Among 9 crystals of three elements, the search is for a crystal with a linear thermal expansion coefficient at 300 K of 5.6 ×10⁻⁶/K, allowing 0.4 ×10⁻⁶/K. Each candidate's linear thermal expansion coefficient at 300 K is computed in turn with PET-OMAD-S in UPET.

Previous calculations have established the Debye temperature of all the candidates, which are summarised in the table below.

```
candidate  structure  elastic Debye temperature (K)
TiNbRu2      Heusler                          371.6
Lu3PbC         Pm-3m                          270.3
K4CdP2          R-3m                          189.8
Al3InP4          R3m                          417.6
Ag2HgI4        P-42m                           91.3
Hf4CN3         Pm-3m                          512.4
InNi3N         Pm-3m                          411.6
Y3CuAu2        P-3m1                          225.3
Al2GaP3         P3m1                          464.8
```

Among crystals of three elements, previous calculations indicate that a higher Debye temperature usually goes with a smaller linear thermal expansion coefficient at 300 K. This trend informs which candidate to examine next. Beginning with Y3CuAu2, the linear thermal expansion coefficient at 300 K is found to be 13.6 ×10⁻⁶/K. With the value above the target, Al2GaP3 is chosen for its higher Debye temperature of 464.8 K. Its result is 3.2 ×10⁻⁶/K. A linear estimate from the last two results gives a Debye temperature of about 409.5 K. InNi3N is nearest among those left. Its Debye temperature is 411.6 K, and it gives 11.3 ×10⁻⁶/K. The last result lies above the target, which points to a crystal with a higher Debye temperature. Al3InP4, at 417.6 K, produces 3.4 ×10⁻⁶/K. The search ends without a candidate to propose. Its guiding rule and the values computed so far narrow the Debye temperature of the desired crystal to the range from 411.6 K to 417.6 K, and no candidate left untried falls inside it. Of the crystals examined, Al3InP4 came closest, at 3.4 ×10⁻⁶/K.